At what biaxial strain in the (110) plane does MgZnTe2 (P-4m2) reach a density of 4.40 g/cm³, within 0.01 g/cm³? To find out, I run calculations with PBE in CP2K 2026.2. The setup allows runs at 0, +0.8, +1.6 and +2.4 %, with no settings in between or beyond these.

The run at 0 % comes out at 4.43 g/cm³. So far the result is too high. It is known that stretching a crystal usually lowers its density. That points to +1.6 % as the next setting, and it gives 4.37 g/cm³. A straight line through the last two runs reaches the target at about +0.80 %. The nearest available setting is +0.8 %, which gives 4.40 g/cm³. With this result inside the tolerance, the search is complete after three runs.